## Searching among point defects in crystals that contain indium for a given defect formation energy

Here the search runs over 9 point defects in crystals that contain indium. The aim is a defect formation energy of 2.162 eV, within 0.100 eV, and each candidate is calculated separately with r2SCAN in VASP 6.6.1. Previous calculations provide the maximum shift of a host atom for all candidates. They are shown in the table that follows.

<table>
<tr><th>candidate</th><th>crystal structure</th><th>defect</th><th>max. shift of a host atom (Å)</th></tr>
<tr><td>Al2GaInO6</td><td>Cm</td><td>O vacancy (next to 2 Ga and 1 In), cell of 29 atoms</td><td>0.5</td></tr>
<tr><td>AlInAsP</td><td>P3m1</td><td>P interstitial, cell of 37 atoms</td><td>1.4</td></tr>
<tr><td>Ga2InAs3</td><td>Pm</td><td>As-on-Ga antisite (site 1 of 4), cell of 24 atoms</td><td>0.2</td></tr>
<tr><td>TaNbIn2N4</td><td>P-6m2</td><td>In vacancy, cell of 31 atoms</td><td>0.1</td></tr>
<tr><td>Ga2In2AsP3</td><td>R3m</td><td>P-on-As antisite, cell of 32 atoms</td><td>0.1</td></tr>
<tr><td>Al2GaInN4</td><td>I-4</td><td>In-on-Ga antisite, cell of 40 atoms</td><td>0.2</td></tr>
<tr><td>Y2Sc3InN6</td><td>C2/m</td><td>Sc vacancy (site 1 of 2), cell of 23 atoms</td><td>0.2</td></tr>
<tr><td>GaInTe2</td><td>R-3m</td><td>Te-on-In antisite, cell of 28 atoms</td><td>0.1</td></tr>
<tr><td>YIn3N4</td><td>Pm-3m</td><td>N vacancy (next to 4 In and 2 Y), cell of 31 atoms</td><td>0.1</td></tr>
</table>

Within point defects in crystals that contain indium, earlier results show a larger maximum shift of a host atom mostly paired with a higher defect formation energy, and this is what guides the choice here.

We begin with the P-on-As antisite in Ga2In2AsP3 and obtain −0.154 eV. The result lies below the target. We therefore turn to a crystal with a larger maximum shift of a host atom, namely the O vacancy in Al2GaInO6 (0.5 Å), and obtain 3.160 eV. Since the value is too high, the next candidate is the As-on-Ga antisite in Ga2InAs3, with a smaller maximum shift of a host atom of 0.2 Å. Its result is 2.099 eV. This crystal satisfies the search, which ends here after three runs.